Finding the share of Hf replaced by Zr that gives HfB2 (P6/mmm) a target transverse speed of sound

Runs with PBEsol in VASP are used to find the share of Hf replaced by Zr at which the transverse speed of sound of HfB2 (P6/mmm) equals 6.2 km/s within 0.1 km/s. Calculations are available only at the following settings: 0, 33.3, 66.7 and 100 %.

At 66.7 %, the result is 5.6 km/s. Since the result is too low and one run cannot tell the direction, a second run follows at 33.3 %. It gives 5.1 km/s.

Reversing direction, the run at 100 % gives 6.2 km/s. The search is complete, since the result now meets the target of 6.2 km/s within the tolerance. It used three runs.